For GeSn (I-4m2), the density depends on the share of Ge replaced by Si. The aim is to find the setting that gives 4.51 g/cm³ within a tolerance of 0.05 g/cm³, and GFN1-xTB calculations in tblite 0.8.0 are used for this. It is assumed that runs are possible at 0, 33.3, 66.7 and 100 % and at no other settings.

A first run is made at 66.7 %, and a value of 4.84 g/cm³ is obtained.

This is too high, and from a single run the direction of the next step cannot be known. A second run is therefore made at 33.3 %, giving 5.21 g/cm³.

The linear estimate from the last two runs is about 96 %. Since 100 % is the nearest available setting, it is chosen, and it gives 4.50 g/cm³.

Since this lies within the tolerance, no further run is needed.

For reference, every run is summarized below in the order of execution.

| share replaced (%) | density (g/cm³) |
|---|---|
| 66.7 | 4.84 |
| 33.3 | 5.21 |
| 100 | 4.50 |